The target is a density of states near the Fermi level of 0.415 states/eV per atom, with a tolerance of 0.020 states/eV per atom. There are 12 crystals of two elements to choose from. We calculate them one at a time, with LDA in Quantum ESPRESSO 7.5. Before we start, let us look at what is known. Earlier calculations provide the mean nearest-neighbour distance of each candidate. The table lists them.

| candidate | structure | mean nearest-neighbour distance (Å) |
|---|---|---|
| Ta3Nb | P4/mmm | 2.82 |
| TaMo2 | I4/mmm | 2.71 |
| Al3Pd2 | P-3m1 | 2.51 |
| GePb | R-3m | 2.68 |
| YSi | Cmcm | 2.68 |
| Nb2S5 | I4/mmm | 2.30 |
| ScAl2 | cubic Laves | 2.78 |
| Al4Pt | Ccce | 2.51 |
| NiSi | CsCl type | 2.41 |
| WMo2 | Fmmm | 2.70 |
| YAg | CsCl type | 3.06 |
| LaB6 | Pm-3m | 1.84 |

We can use earlier results for crystals of two elements. In these, a larger mean nearest-neighbour distance usually comes with a higher density of states near the Fermi level. So the mean nearest-neighbour distance helps us choose. The search starts at Al3Pd2. There the density of states near the Fermi level is 0.226 states/eV per atom. The result is below what we want. We turn to WMo2, which has a larger mean nearest-neighbour distance of 2.70 Å. Its calculation gives 0.542 states/eV per atom. The target is lower than this. We move to a crystal with a smaller mean nearest-neighbour distance. That is GePb, at 2.68 Å. The result is 0.434 states/eV per atom. This is the crystal we were looking for. The search stops here.